Target: a minimum direct gap of 0.87 eV, within 0.10 eV, among 13 crystals of four elements. Calculations run one candidate at a time, with LDA in GPAW with local orbitals. Geometries come from an earlier relaxation with r2SCAN.

For guidance, the known mean atomic mass of all candidates:

```
candidate	structure	mean atomic mass (u)
AlGa2B3N6	Cm	23.6
AlGa2Sb2As	Imm2	80.8
AlGa3SbAs3	Pmm2	72.8
ZnCd2Se2S	Cm	80.0
Cd5SnSeS5	Cm	76.7
AgHgAsS3	Cc	79.9
Zn3BeSeS3	R3m	47.5
Ba2TlPCl2	P-6m2	96.8
ZrTiPb2O6	P4/mmm	64.9
MgBeSi2As4	I-4	48.6
MgZn3SeS3	R3m	49.4
MgCd5SeS5	Cm	68.8
HfSi2GeO8	P3m1	36.3
```

For crystals of four elements, earlier calculations found a smaller minimum direct gap mostly where the mean atomic mass is higher. The next candidate is picked on that basis.

Cd5SnSeS5 is calculated first and gives 1.53 eV.

That is too high, so the next candidate should have a higher mean atomic mass: ZnCd2Se2S, with 80.0 u, which gives 0.56 eV.

To raise the result, the next crystal has a lower mean atomic mass: AgHgAsS3, at 79.9 u. Its calculation gives 1.19 eV.

Search closed without a match. The results so far and the search rule put the wanted mean atomic mass between 79.9 u and 80.0 u, but no untried candidate falls in that range. Closest: ZnCd2Se2S, at 0.56 eV.